## Searching films that contain rhenium for a target work function

Among 10 films that contain rhenium, one with a work function of 4.54 eV is sought, within 0.02 eV. The candidates are calculated one by one with r2SCAN in VASP.

For reference, the table gives the mean nearest-neighbour distance of all candidates. The numbers are from earlier calculations.

| candidate | crystal structure | film | mean nearest-neighbour distance (Å) |
|---|---|---|---|
| HfReSi(10-10) | P-62m | 12.0 Å | 2.558 |
| MgReN2(11-20) | P6_3/mmc | 7.2 Å | 2.043 |
| ReTe2(001) | Pa-3 | 13.1 Å | 2.640 |
| ReTeS(001) | F-43m | 10.0 Å | 2.462 |
| ReW2(001) | Fmmm | 13.3 Å | 2.668 |
| ReW3(010) | Immm | 4.4 Å | 2.571 |
| RuRe3(100) | Imm2 | 8.2 Å | 2.567 |
| AlRe2B2(110) | Cmmm | 11.7 Å | 2.092 |
| ReMoTe2S2(110) | Imm2 | 15.0 Å | 2.477 |
| ReW3Mo2(001) | – | 13 Å, Re at the surface | 2.666 |

Candidates are chosen with one trend in mind. In earlier results for films that contain rhenium, those with a larger mean nearest-neighbour distance mostly show a larger work function.

The search starts with HfReSi(10-10). The result is 4.26 eV.

This is too low. So a crystal with a larger mean nearest-neighbour distance is next: ReW2(001), with 2.668 Å. It gives 4.98 eV.

The last two results, joined by a straight line, suggest a mean nearest-neighbour distance of about 2.601 Å. ReW3(010) is nearest among those left, at 2.571 Å. It gives 4.65 eV.

A linear estimate from the last two results points to a mean nearest-neighbour distance near 2.539 Å. The closest remaining candidate is RuRe3(100) (2.567 Å). Its result is 4.54 eV.

The result is within the tolerance of the target. This crystal is the answer, found after four runs.